Picking a candidate from crystals that contain sulfur with a given volume per atom

To find which of 11 crystals that contain sulfur has a volume per atom of 21.78 Å³ within 0.20 Å³, I calculated the volume per atom for one candidate at a time with PBE in VASP.

The table below gives the known mean atomic mass of each candidate.

```
candidate	mean atomic mass (u)
InCuSeS (R3m)	72
LiCu3Ru2S6 (C2/m)	49
Sc2AlGaS6 (R3)	38
Nd3GaCoS7 (P6_3)	65
In8Te3Se2S3 (P4mm)	97
Hf3Sb2S3 (P-62m)	109
AlInS3 (R-3)	48
InCuSeS (I2_12_12_1)	72
Zn4HgS5 (R3m)	62
LuYS3 (R32)	72
LaGd3S6 (P3m1)	80
```

Earlier results for crystals that contain sulfur show that those with a higher mean atomic mass mostly have a larger volume per atom. That is a useful guide when choosing the next candidate.

The first candidate is LaGd3S6, and its volume per atom comes out at 24.82 Å³. Too high. A lower mean atomic mass should help, so AlInS3 is next, with a mean atomic mass of 48 u, and it gives 20.09 Å³. Drawing a straight line through the last two points, the target sits near a mean atomic mass of 59 u. The closest remaining crystal is Zn4HgS5, at 62 u, which gives 21.42 Å³. A straight line through the last two results puts the target at a mean atomic mass of about 66 u. Of the remaining candidates, Nd3GaCoS7 comes nearest (65 u), and it gives 21.75 Å³. So this crystal is the one, found after four runs.